## Screening crystals that contain gallium for a given effective electron mass

This section looks for an effective electron mass of 0.544 mₑ, within 0.020 mₑ, among 14 crystals that contain gallium. We compute the effective electron mass of each candidate separately, with PBE+D3(BJ) in VASP.

The following table lists the band gap of the candidates. All values come from earlier calculations.

| candidate | structure | band gap (eV) |
|---|---|---|
| AlGa2BAs4 | Pm | 0.533 |
| Ga2TeSe | P6_3mc | 0.339 |
| Ga6SeS5 | Cm | 1.286 |
| Al3GaB4N8 | Pmm2 | 2.240 |
| Ga2In2Se3S | Cm | 0.566 |
| Al2GaIn3As3P3 | P31m | 0.510 |
| Ga3In9TeSe9S2 | P31m | 0.360 |
| Ga3InSeS3 | P3m1 | 1.109 |
| Ca3Ga2Cl2O5 | I4/mmm | 2.579 |
| Ga3P3H2 | R3m | 1.432 |
| Al2Ga5InSe8 | P3m1 | 0.885 |
| Ga4Se3S | Cm | 0.968 |
| Ga5InTe6 | Cm | 0.696 |
| NaGaBr4 | Cmcm | 3.161 |

Among crystals that contain gallium, earlier results link a larger band gap to a larger effective electron mass in most cases. This guides the search.

First comes Ga4Se3S. Its result is 0.137 mₑ.

The result is too low. We turn to a larger band gap and choose NaGaBr4 (3.161 eV). It yields 0.541 mₑ.

The crystal matches the target within the tolerance. The search ends.